At which pressure does the maximum zone-centre phonon frequency without LO shift of Be4Te3Se (P-4m2) come to 603 cm⁻¹, within a tolerance of 2 cm⁻¹? This is established through calculations with PBEsol using VASP. Only the settings 0, 2, 4 and 6 GPa are accessible to calculation.

The starting point is 0 GPa, which gives 556 cm⁻¹. The search began at the edge of the range of settings, where the computed value proved too low. All remaining candidates lie on a single side, and among them 4 GPa is examined next, with a result of 588 cm⁻¹.

The last two runs, joined by a straight line, indicate the target at roughly 5.9 GPa. The closest setting that can be used is 6 GPa, where the result is 603 cm⁻¹. The value falls within the accepted tolerance, which brings the search to an end after three runs.